## Searching crystals of space group P6/mmm for a given mean nearest-neighbour distance

Target: a mean nearest-neighbour distance of 2.7029 Å, with a tolerance of 0.0200 Å, from a pool of 10 crystals of space group P6/mmm. We calculate candidates one by one with PBEsol in VASP. We already have the mean atomic mass of each candidate, shown below.

| candidate | mean atomic mass (u) |
|---|---|
| GdNi2Si3 | 59.82 |
| ScAl2 | 32.97 |
| BaAs2 | 95.72 |
| In2Ni3Sn | 87.40 |
| SrNi2Ag3 | 88.10 |
| LuYCo6B4 | 55.06 |
| LaRh5 | 108.91 |
| SmNi2Si3 | 58.67 |
| LaNi2 | 85.43 |
| CaCd2 | 88.30 |

We can use what is known for crystals of space group P6/mmm. In earlier results, those with a higher mean atomic mass mostly had a larger mean nearest-neighbour distance, so that is how we pick. First up is In2Ni3Sn, which gives 2.5980 Å. Too low, which points to a higher mean atomic mass. BaAs2, at 95.72 u, gives 2.9281 Å. From the last two results, a straight line gives a mean atomic mass of about 90.04 u. Closest among the rest is CaCd2 at 88.30 u, which gives 3.0138 Å. CaCd2 went the wrong way despite its mean atomic mass. So mean atomic mass alone does not decide it, and the search goes on. Since that is too high, we choose SrNi2Ag3, with a lower mean atomic mass of 88.10 u, and obtain 2.7051 Å. That matches the target 2.7029 Å within the tolerance, so this is the crystal we wanted.